# Reaching a chosen volume per atom in K4SnO4 (P-1) by adjusting biaxial strain in the (001) plane

At which biaxial strain in the (001) plane does the volume per atom of K4SnO4 (P-1) reach 21.044 Å³, within 0.020 Å³? To answer this, calculations with MACE-MPA-0 in MACE 0.3.16 are run at several settings. The settings available for the runs are limited to -1.5, -1, -0.5 and 0 %.

Starting at 0 %, we obtain 21.175 Å³.

The result up to this point is too high. It is known that stretching a crystal usually gives it more volume, so the setting has to be shifted accordingly, and with −0.5 % the calculation gives 21.058 Å³. With this result inside the tolerance, the search stops, having taken two runs in total.